The task is to find, among 10 crystals that contain zinc, one with a Young's modulus of 88.17 GPa, give or take 2.00 GPa. Each candidate is calculated in turn with PET-OMAD-S in UPET 0.3.1. Each candidate's volume per atom is already known from past calculations. The table gathers them in one place.

| candidate | structure | volume per atom (Å³) |
|---|---|---|
| Zn3PbTeSe2S | Pm | 26.114 |
| Zn2AlAgSe4 | I-42m | 23.209 |
| Zn3MoN4 | Pmc2_1 | 12.334 |
| Mg2Zn3CdSe5S | P3m1 | 23.951 |
| Mg2ZnSi2 | P2/c | 18.527 |
| Zn5HgSe2S4 | Cm | 21.137 |
| TiZnAg2 | Heusler | 15.689 |
| Zn4TeSe3 | Cm | 23.723 |
| ZnHgS2 | P4/mmm | 18.169 |
| Mg4ZnHgSe2S4 | Cm | 23.480 |

Past calculations on crystals that contain zinc point to a trend. A larger volume per atom mostly comes with a lower Young's modulus. This guides the choice of candidates.

1. Starting with Mg4ZnHgSe2S4, we get 45.16 GPa.
2. That is too low, so the next candidate should have a smaller volume per atom. The choice is TiZnAg2, whose volume per atom is 15.689 Å³. It gives 89.30 GPa.

That result is close enough to the target of 88.17 GPa. The search ends with this crystal.